Calculations with revPBE in SIESTA 5.4.2, done for one candidate at a time, are used to find which of 10 crystals of the WC type has a Fermi velocity of 12.73 ×10⁵ m/s, within 0.30 ×10⁵ m/s.

The following table lists the known mean atomic mass of every candidate.

```
candidate	mean atomic mass (u)
ZnCd	89
WP	107
CdAg	110
MoC	54
NbP	62
CdPd	109
MoP	63
MoGe	84
TaP	106
TaC	96
```

Guiding the choice is a trend seen in earlier results for crystals of the WC type: a higher mean atomic mass mostly goes with a higher Fermi velocity.

1. A first calculation, for MoP, yields a Fermi velocity of 5.92 ×10⁵ m/s.
2. For TaP, chosen for its higher mean atomic mass of 106 u after a result that was too low, the calculation gives 4.08 ×10⁵ m/s.
3. With TaP, the result moved away from the target, so factors other than the mean atomic mass play a part. The search goes on. Since the result is too low, the next candidate has a higher mean atomic mass. CdPd, with 109 u, gives 8.13 ×10⁵ m/s.
4. Since the result is too low, the next candidate has a higher mean atomic mass. CdAg, with 110 u, gives 12.61 ×10⁵ m/s.

Since the result falls within the tolerance of the target, this crystal is the answer and the search ends.